Using PBEsol in the unnamed code, I searched for the share of Se replaced by S at which the calculated lattice parameter c of ThSeO (P4/nmm) equals 6.9898 Å to within 0.0100 Å. Calculations can be carried out only at the following settings: 0, 25, 50, 75 and 100 %.

The first run, at 100 %, gave 6.6964 Å. My first run, at an end of the range of settings, fell short of the target. With every remaining setting on one side of it, I continued with 50 % and obtained 6.8614 Å. From a linear estimate through the last two points, the target should lie at roughly 11 %. I chose 0 % as the nearest available setting, which gave 6.9871 Å. With this value inside the tolerance, I stopped the search after three runs in total.

The runs discussed so far are summarised below, in the order in which I made them.

```
share replaced (%)	c (Å)
100	6.6964
50	6.8614
0	6.9871
```